This search covers 12 crystals of space group Cmmm, and the aim is a band gap of 2.1 eV within 0.1 eV. Candidates are calculated one by one with PBE in ABINIT.

From earlier calculations, the formation energies of the candidates are as follows.

```
candidate	formation energy (eV/atom)
ScNbO4	-3.02
TiNbSi2	-0.43
ZrSiO4	-2.78
SnSiO4	-1.94
AgMo3	0.25
VMnO4	-2.04
TiVSi2	-0.40
NbIrW2O8	-1.77
HfGeO4	-2.45
SiGeSn2O8	-1.72
TiGeO4	-2.29
SiSn3O8	-1.74
```

In earlier results for crystals of space group Cmmm, the band gap is mostly smaller where the formation energy is higher. This is used to choose the next candidate.

The search opens with NbIrW2O8, which gives 0.0 eV. Since the result is below the target, the next candidate has a lower formation energy. The choice is ScNbO4 (-3.02 eV/atom), which gives 2.1 eV. Its value matches the target of 2.1 eV within the tolerance, so the search ends here.